# Picking a crystal by shear modulus from among crystals of the Cu3Au type

We have 16 crystals of the Cu3Au type, and we want the one whose shear modulus comes to 204.17 GPa, give or take 7.00 GPa. Each candidate gets its own PBE calculation in SIESTA.

Here is the formation energy for each candidate, known from earlier calculations:

| candidate | formation energy (eV/atom) |
|---|---|
| NbIr3 | -0.6280 |
| InAg3 | -0.0266 |
| MnPt3 | -0.3848 |
| Cd3Cu | 0.0737 |
| ZnAu3 | -0.1414 |
| CdPt3 | -0.1881 |
| Cd3Pd | -0.3042 |
| TaIr3 | -0.6924 |
| AgPd3 | -0.0121 |
| Ni3Si | -0.4696 |
| Li3Cd | -0.1753 |
| Al3Cu | -0.0366 |
| Cd3Ni | 0.0939 |
| HfAg3 | 0.2225 |
| Li3Cu | 0.0356 |
| La3In | -0.2871 |

To choose the next candidate, we lean on earlier results for crystals of the Cu3Au type, which show that those with a higher formation energy mostly have a lower shear modulus.

1. First up is La3In, with a shear modulus of 19.04 GPa.
2. With the value below the target, NbIr3 is tried next for its lower formation energy of -0.6280 eV/atom. The result is 199.35 GPa.

This is the crystal we were looking for, so the search ends here.